### Selecting among crystals of space group P-6 by elastic constant C33

The question to be answered is which of 13 crystals of space group P-6 has an elastic constant C33 of 112.4 GPa, within 10.0 GPa. The elastic constant C33 is calculated for one candidate at a time with MACE-MPA-0 in MACE. The volume per atom of each candidate is known from earlier calculations and is listed in the table below.

| candidate | volume per atom (Å³) |
|---|---|
| Pd3Ir3Si2Ge | 14.50 |
| TaNb4VN6 | 11.16 |
| HfTa2N3 | 11.67 |
| TaCrWN3 | 10.19 |
| Nb3Co3SiGe2 | 14.02 |
| Ta3Ir3SiGe2 | 15.36 |
| Ta2WN3 | 10.82 |
| TiTaN2 | 10.73 |
| Ca3Cu3SbAsP | 19.94 |
| Pd3Ru3Si2Ge | 14.25 |
| TaMoN2 | 10.94 |
| Zr3Si3N8 | 13.54 |
| Hf3Co3Si2Ge | 14.79 |

Earlier results for crystals of space group P-6 show that those with a larger volume per atom mostly have a lower elastic constant C33. This is used to guide the choice of the next candidate.

For Ta2WN3, taken first, the elastic constant C33 comes out as 476.2 GPa. Since the result exceeds the target, the next candidate should have a larger volume per atom. Ca3Cu3SbAsP is chosen (19.94 Å³), and 108.0 GPa is obtained. The search is concluded here, as this crystal gives the required value.